# Which of the crystals that contain sulfur has the minimum direct gap we want?

Which of 8 crystals that contain sulfur has a minimum direct gap of 0.7 eV, within 0.1 eV? Calculations with WC in Quantum ESPRESSO 7.5, one candidate at a time, can find out. The structures themselves come from an earlier relaxation with LDA. The table below lists the mean atomic mass of each candidate, known beforehand.

\begin{tabular}{lrr}
\hline
candidate & structure & mean atomic mass (u) \\
\hline
Sr2ZrHfS2O4 & I4/m & 57.3 \\
Sr2ZrSnS2O4 & I4/m & 51.3 \\
Na2H2SO & Pm & 16.0 \\
ZnCd6S7 & I-4m2 & 68.9 \\
LiBS2 & P3m1 & 20.5 \\
MgHgS2 & R3m & 72.3 \\
MgZn4S5 & R3m & 44.6 \\
In2S3 & R-3c & 65.2 \\
\hline
\end{tabular}

Previous results offer a hint for crystals that contain sulfur: where the mean atomic mass is higher, the minimum direct gap is mostly smaller. A calculation for Na2H2SO opens the search and yields 3.3 eV. Too high, then. Next is MgHgS2, whose mean atomic mass of 72.3 u is higher, and it yields 0.7 eV. This crystal fits, and the search ends here.